This search goes through 10 crystals that contain sulfur to find one with a band gap of 0.45 eV, within 0.04 eV. The band gap is calculated for one candidate at a time, using vdW-DF-cx in Quantum ESPRESSO. The structures used here come from an earlier relaxation with r2SCAN+D3(BJ).

We already have the mean atomic mass for each candidate, so we list it here:

```
candidate          mean atomic mass (u)
ZrS2 (R-3m)                          52
Al8Te2Se3S3 (Cm)                     50
Hf2TiS6 (C2/m)                       66
W4Te5S3 (Pm)                        122
Al8Te4Se3S (P3m1)                    62
Re2Mo2SeS7 (P3m1)                    72
Sn4Te5S3 (Pm)                       101
Bi2S3 (R-3m)                        103
BiS2 (C2/m)                          91
WMoSe3S (P2_1/m)                     91
```

In earlier results for crystals that contain sulfur, the crystals with a smaller band gap were mostly the ones with a higher mean atomic mass, so we use the mean atomic mass to guide the search.

Starting with ZrS2, we get 0.77 eV. To bring the value down, we choose a crystal with a higher mean atomic mass, namely Hf2TiS6 (66 u). The result is 0.46 eV. So this crystal matches within the tolerance, and the search stops here.